Which biaxial strain in the (111) plane brings the density of Au (fcc) to 19.30 g/cm³, within 0.01 g/cm³? PET-OMAD-S calculations in UPET are made at several settings to find out. Runs are available only at -1.5, -0.75, 0, +0.75 and +1.5 %.

A first calculation at +0.75 % yields 19.24 g/cm³. It is known that stretching a crystal usually lowers its density. The value so far being too low, -0.75 % was chosen next and gave 19.38 g/cm³. A straight line through the last two runs reaches the target at about +0.11 %. The nearest available setting, 0 %, gives 19.31 g/cm³. This is within the tolerance. The search ends after three runs.